### Finding the biaxial strain in the (0001) plane that gives WN (P6_3/mmc) a chosen in-plane stress

Using PBE in CP2K, we look for the biaxial strain in the (0001) plane at which WN (P6_3/mmc) has an in-plane stress of -12.77 GPa, give or take 2.00 GPa. Runs are limited to -3, -1.5, +1.5 and +3 %, and no other setting can be chosen.

A first run at -3 % yields -27.35 GPa.

So far the result is too low, and more stretching needs more tensile stress. The search therefore moves to -1.5 %, on the side that corrects this, and obtains -12.74 GPa.

With that, the target is reached within the tolerance and the workflow stops.